## Which of the crystals that contain tantalum has the wanted density of states near the Fermi level

Among 10 crystals that contain tantalum, the question is which has a density of states near the Fermi level of 1.001 states/eV per atom, within 0.020 states/eV per atom. To answer it, candidates are calculated in turn with SOGGA in VASP.

Earlier calculations give the volume per atom for every candidate, as listed below.

```
candidate  structure  volume per atom (Å³)
Ta3W           Fm-3m                 16.99
Ta2V2CN         P3m1                 11.96
Ta3MoC4         Pmmm                 10.71
Ta2Nb2CN        P3m1                 13.43
TaAg5           C2/m                 16.47
Zr2Ta2CN        P3m1                 14.61
HfTa3C4         Pmmm                 11.16
Ti2Ta2CN        P3m1                 12.87
TaPt5           C2/m                 15.10
TaIr5           C2/m                 14.41
```

Earlier data on crystals that contain tantalum show a tendency that helps here. Those with a larger volume per atom mostly also have a higher density of states near the Fermi level, and the next candidate is chosen accordingly. The search starts with Ti2Ta2CN, which gives 0.665 states/eV per atom. The result falls short, and the next choice is TaAg5, whose volume per atom of 16.47 Å³ is larger. It yields 0.392 states/eV per atom. With TaAg5 the value moved away from the target. The volume per atom is a useful guide but not a complete one, so we continue. Since the result lies below the target, we turn to a crystal with a larger volume per atom. This is Ta3W, at 16.99 Å³, and it gives 1.002 states/eV per atom. This is close enough to 1.001 states/eV per atom, so this crystal is the answer to the search.